The volume per atom across crystals that contain tantalum: finding a match to a target

Among 12 crystals that contain tantalum, we look for one with a volume per atom of 12.06 Å³, within 0.40 Å³. Each candidate is calculated in turn, using MACE-MPA-0+D3(BJ) in MACE 0.3.16. The mean atomic mass is already known for every candidate and is listed below.

| candidate | mean atomic mass (u) |
|---|---|
| Ba2TaBiO6 (P2_1/c) | 76.1 |
| Y6TaNbO14 (C2/m) | 46.9 |
| LiTaO3 (R-3) | 47.2 |
| Ca2TaBiO6 (Amm2) | 56.6 |
| NaTaSe3 (R3c) | 88.2 |
| TaNbB2O8 (I-4m2) | 35.3 |
| LuTaO4 (P2/c) | 70.0 |
| TaNb2VO10 (Cm) | 41.3 |
| TaAlO4 (I4_1md) | 45.3 |
| TaAlO4 (I-4m2) | 45.3 |
| TaAsO4 (Cmmm) | 53.3 |
| Ba3SrTaNbO9 (P3m1) | 61.2 |

Earlier results for crystals that contain tantalum show that those with a higher mean atomic mass mostly have a larger volume per atom. This guides the choice of the next candidate.

We start with Ba3SrTaNbO9, whose volume per atom comes out as 15.84 Å³.

The value exceeds the target, so we turn to a crystal with a lower mean atomic mass. For LiTaO3, at 47.2 u, the result is 11.17 Å³.

The result lies below the target. We therefore move to TaAsO4, with a higher mean atomic mass of 53.3 u, and obtain 12.29 Å³.

The search is therefore over: this crystal meets the requirement.